We want the biaxial strain in the (001) plane that brings the mean nearest-neighbour distance of La (fcc) to 3.537 Å, allowing 0.004 Å either way. Calculations with PBEsol in the unnamed code settle this. We can only run the calculation at -2, -1, 0, +1 and +2 %.

The starting point is 0 %, with a result of 3.612 Å.

With the value too high at this point, the physics helps: stretching a crystal usually moves its atoms apart. Following that, the next setting is -2 %, which gave 3.539 Å. That falls within the tolerance, which finishes the search after two runs.